We want to find, among 10 crystals that contain gallium, one whose band gap is 0.94 eV to within 0.10 eV. Each candidate is calculated in turn with PBE+D3(BJ) in SIESTA. Structure relaxation was done separately with PBE before the calculations shown here. The following table lists the mean atomic mass of all candidates, which is already available.

```
candidate    structure  mean atomic mass (u)
Ga2TeS2         I4_1md                    66
Al2Ga3As5          R3m                    64
Ga7As6P            R3m                    69
Al2Ga3As4P         R3m                    59
AlGa2InO6           Cm                    38
AlGaCu2O4        P-3m1                    36
Ga2In3As3P2        R3m                    77
GaN           wurtzite                    42
Al5Ga3N8            Cm                    29
GaAl3N4         P6_3mc                    26
```

The choice is guided by a pattern seen in earlier results for crystals that contain gallium: a higher mean atomic mass mostly comes with a smaller band gap. Starting with GaAl3N4, the band gap is 3.47 eV. Because the result is too high, we choose Ga7As6P next, whose mean atomic mass of 69 u is higher. Its value is 0.41 eV. The linear estimate from the last two results is a mean atomic mass of about 62 u, so we take Al2Ga3As5, whose mean atomic mass of 64 u is nearest among those left. It gives 0.73 eV. A linear estimate based on the last two results points to a mean atomic mass of about 61 u. Among the candidates still open, Al2Ga3As4P (59 u) is nearest, giving 0.83 eV. Below target. A candidate with a lower mean atomic mass is taken: GaN, mean atomic mass = 42 u, giving 1.76 eV. The search ends here without a match. Going by the results so far and the rule that guided the search, the crystal we are after should have a mean atomic mass between 42 u and 59 u, but none of the candidates we have not yet tried falls in that range. The closest result came from Al2Ga3As4P, at 0.83 eV.